Target distance to the site's neighbours for Se (P3_121): search over share of Se replaced by Al

The question for Se (P3_121) is which share of Se replaced by Al gives a distance to the site's neighbours of 2.4910 Å within 0.0010 Å. Runs with r2SCAN+D3(BJ) in the unnamed plane-wave code settle it. Calculations can be done at 0, 3.7, 5.56 and 11.11 % only, which sets the resolution of the answer.

At 5.56 %, the first result is 2.4942 Å. This is too high, and one run does not show which way to go. A second run at 3.7 % gives 2.4916 Å. With this, the target is met and the search is complete.